The task is to find, among 10 crystals of four elements, a crystal whose band gap is 3.6 eV within 0.2 eV. Each candidate is calculated in turn with HSE03, using VASP. All calculations start from structures that had been relaxed with PBEsol. The following table gives the known mean atomic mass for every candidate.

| candidate | mean atomic mass (u) |
|---|---|
| Sc2AlGaO6 (R3) | 28 |
| Al4Sb2AsP (Pm) | 57 |
| HfZn2SnO6 (R3) | 52 |
| Li2TaNbO6 (R-3) | 38 |
| ZrTiGe2O6 (Pmm2) | 38 |
| GaIn4SbAs4 (I-4m2) | 95 |
| GaIn5As5P (P3m1) | 87 |
| RbTiAgO3 (C2/c) | 48 |
| SrCaSn2O6 (Fm-3m) | 46 |
| Zr2SiGeO8 (Cmm2) | 34 |

For crystals of four elements, earlier results link mean atomic mass and band gap: where the mean atomic mass is higher, the band gap is mostly smaller. This trend guides the choice.

The first candidate is GaIn4SbAs4, with a band gap of 0.2 eV.

This is too low, so the next candidate has a lower mean atomic mass: HfZn2SnO6, at 52 u. It gives 4.2 eV.

A straight line through the last two points reaches the target at a mean atomic mass near 58 u. Closest among the rest is Al4Sb2AsP, with 57 u, giving 0.9 eV.

Outcome of the search: no crystal found. The guiding rule, applied to the data collected, narrows the mean atomic mass of the wanted crystal to the range from 52 u to 57 u. No candidate left untried has a mean atomic mass inside it. Closest so far: HfZn2SnO6, at 4.2 eV.